Finding the biaxial strain in the (0001) plane that gives AlAgS2 (P6_3/mmc) the wanted density

Here we search for the biaxial strain in the (0001) plane at which the density of AlAgS2 (P6_3/mmc) equals 4.075 g/cm³ to within 0.010 g/cm³, using PBEsol in the unnamed plane-wave code. The workflow supports runs at 0, +1, +2 and +3 % and at no other settings.

Our first run is at 0 % and gives 4.285 g/cm³. The value so far is too high. Since stretching a crystal usually lowers its density, the next setting to try is +2 %, which gave 4.143 g/cm³. From a straight line through the two latest points, the target should lie near +3.0 %. At +3 %, the nearest available setting, we get 4.075 g/cm³. That is inside the tolerance for a target of 4.075 g/cm³, so we stop after three runs.